Task: among 12 crystals that contain iodine, locate one whose volume per atom lies within 0.80 Å³ of 31.83 Å³. Each candidate gets its own LDA calculation in VASP. The table below gives the mean atomic mass, known in advance, for each candidate.

```
candidate                  mean atomic mass (u)
RbPbIBrCl (Pmmm)                          107.0
BiI (CsCl type)                           167.9
Li3ICl2 (I4/mmm)                           36.4
Co2IBr3 (P-6m2)                            80.7
Cs2SnPbI6 (P4/m)                          135.3
CsICl2 (R-3m)                              82.7
MgSn2I3Br3 (P-31m)                         98.0
Sr2FeI6 (Fm-3m)                           110.3
CsBa2PI2 (P-6m2)                          115.4
In2IBr (Cm)                               109.1
La2I3Cl3 (Amm2)                            95.6
CsTlI3 (cubic perovskite)                 143.6
```

Within crystals that contain iodine, earlier results show that a higher mean atomic mass mostly means a larger volume per atom. The search relies on this rule for these crystals only. We start with In2IBr and get 30.97 Å³. Since the value is too low, we try CsBa2PI2, which has a higher mean atomic mass (115.4 u). Result: 40.49 Å³. Above target, so a lower mean atomic mass is next: Sr2FeI6 (110.3 u) gives 31.56 Å³. That settles it. This crystal is the one sought, found after three runs.